This search asks which pressure gives RuP (Pnma) a volume per atom of 13.07 Å³, within 0.01 Å³. The calculations are done with PBEsol in the unnamed plane-wave code. Runs can be done at 0, 0.3, 0.7, 1.5 and 3 GPa, but not at any setting in between or beyond.

The first run, at 0 GPa, gives 13.15 Å³. The current result is too high. Given that pressure lowers the volume per atom, the setting 0.3 GPa is the sensible next step, and it yields 13.13 Å³. Drawing a straight line through the last two points puts the target near 1.20 GPa, so we run at 1.5 GPa, the closest setting available, and get 13.07 Å³. That falls close enough to 13.07 Å³, and the search is done.